Among 10 crystals of space group R3, we search for one with a shear modulus of 57.2 GPa, within 2.0 GPa. Candidates are calculated one at a time with PET-OMat-S in UPET. Earlier calculations give the volume per atom of each candidate, listed below.

```
candidate   volume per atom (Å³)
In7As6P                     29.2
Ta3MoO6                     11.7
Mn3SO6                      10.5
Si6Ge7Sn                    22.9
BaHfMn2O6                   13.0
Al3Co4Si                    11.7
Ni3RuSi4                    11.8
Ti2RuBiO6                   11.7
MnCrIr6Si8                  13.6
AlNi2SbO6                   10.3
```

Earlier results for crystals of space group R3 show that those with a larger volume per atom mostly have a lower shear modulus, which guides the choice.

The search begins with Si6Ge7Sn, at 47.7 GPa. The result is too low. Next is MnCrIr6Si8, whose volume per atom is smaller (13.6 Å³), giving 48.5 GPa. Too low, so we move to a smaller volume per atom: Ta3MoO6, with 11.7 Å³, gives 34.6 GPa. Against the rule of thumb, Ta3MoO6 moved the result away from the target. The volume per atom is not all that counts, and the search goes on. To raise the result, AlNi2SbO6 is chosen for its smaller volume per atom of 10.3 Å³. It gives 104.9 GPa. The result is too high. Next is Mn3SO6, whose volume per atom is larger (10.5 Å³), giving 58.2 GPa. The result meets the target of 57.2 GPa within tolerance, and the search ends with this crystal after five runs.